The biaxial strain in the (110) plane at which SiC (zinc blende) reaches a given density

We seek the biaxial strain in the (110) plane at which SiC (zinc blende) has a density of 3.264 g/cm³, to within 0.020 g/cm³, and determine it with PBEsol+D3(BJ) calculations in Quantum ESPRESSO. We are restricted to the settings -3, -1.5, 0, +1.5 and +3 %, since these are the only ones for which calculations can be run.

We begin at +1.5 % and obtain 3.196 g/cm³. The value so far is too low. Since stretching a crystal usually lowers its density, the next setting lies on the side that corrects this, and it is 0 %. It gives 3.278 g/cm³. The target of 3.264 g/cm³ is thus met within the tolerance, and the search ends. For completeness, interpolation between the runs gives about +0.26 % for exactly 3.264 g/cm³.